We want to find, among 8 point defects in crystals that contain nickel, one with a change in volume per atom of 0.721 %, give or take 0.100 %. I calculate the change in volume per atom with WC in SIESTA for one candidate after the other.

For reference, these are the distances to the site's neighbours of the candidates, known from earlier calculations:

```json
[
  {"candidate": "NiSb3", "crystal structure": "Im-3", "defect": "25% Fe", "mean distance to neighbours (Å)": 2.524},
  {"candidate": "NiO", "crystal structure": "rock salt", "defect": "12.5% Au", "mean distance to neighbours (Å)": 2.337},
  {"candidate": "Co3Ni2Cu", "crystal structure": "P-3m1", "defect": "16.7% Fe", "mean distance to neighbours (Å)": 2.478},
  {"candidate": "SrNi4O8", "crystal structure": "R-3m", "defect": "25% Co", "mean distance to neighbours (Å)": 1.879},
  {"candidate": "Co3Ni4Pt", "crystal structure": "P4/mmm", "defect": "25% Cu", "mean distance to neighbours (Å)": 2.578},
  {"candidate": "TiNi2PdSi4", "crystal structure": "Pm", "defect": "25% Al", "mean distance to neighbours (Å)": 2.664},
  {"candidate": "NiSnF6", "crystal structure": "R-3", "defect": "Pt-doped, cell of 32 atoms", "mean distance to neighbours (Å)": 1.970},
  {"candidate": "FeNi", "crystal structure": "Fmmm", "defect": "25% Cu", "mean distance to neighbours (Å)": 2.492}
]
```

The choice was guided by earlier results for point defects in crystals that contain nickel, where those with a larger distance to the site's neighbours mostly had a larger change in volume per atom.

1. The first calculation, for Co3Ni2Cu with 16.7% Fe, gave 0.605 %.
2. That is too low, so the next candidate has a larger distance to the site's neighbours: FeNi with 25% Cu, with 2.492 Å. It gave 0.736 %.

That matches the target of 0.721 % within the tolerance, so this is the crystal I was looking for. It took two runs to find it.